At which biaxial strain in the (001) plane does the volume per atom of Si5Sn2Pb (Cmm2) reach 26.462 Å³, within 0.050 Å³? PET-OMat-S calculations in UPET 0.3.1 answer this. Only -2, -1, 0, +1 and +2 % are available as settings for the runs.

At 0 %, the first calculation yields 26.217 Å³.

We know that stretching a crystal usually gives it more volume. With the current value too low, this points to +1 %, which yields 26.492 Å³.

This matches the target 26.462 Å³ within the tolerance, so no further run is needed. The search uses two runs.

Between the runs, an interpolation places the exact value of 26.462 Å³ near +0.89 %.